This memo tracks a search: for Ru (hcp), what pressure brings the volume per atom to 13.71 Å³ within 0.02 Å³? Each run uses SevenNet-0 in SevenNet. Keep in mind that the calculations can only be done at 0, 2.5, 5, 7.5 and 10 GPa.

First up is 10 GPa, giving 13.51 Å³. So far the result is too low. We know that pressure lowers the volume per atom, so that points to 7.5 GPa as the next setting. It gives 13.61 Å³. From the last two runs, a linear estimate lands at about 5.0 GPa. The closest setting we can use is 5 GPa. Result: 13.72 Å³. That is inside the tolerance, so the search stops here after three runs.